The question here is which shear strain between [100] and [001] brings the mean nearest-neighbour distance of TaNbN2 (Pmm2) to 2.2080 Å, with a tolerance of 0.0020 Å. The runs were done with MACE-MPA-0 in MACE. Only the settings 0, +1.5, +3 and +4.5 % are available for runs.

The search begins with a run at 0 %, which gives 2.2203 Å. An extreme setting was used first, and the result was too high. The remaining candidates all lie on one side of it. Next is +1.5 %, with a result of 2.2083 Å. This meets the target of 2.2080 Å within the tolerance, so no further runs are needed. In total the search took two runs.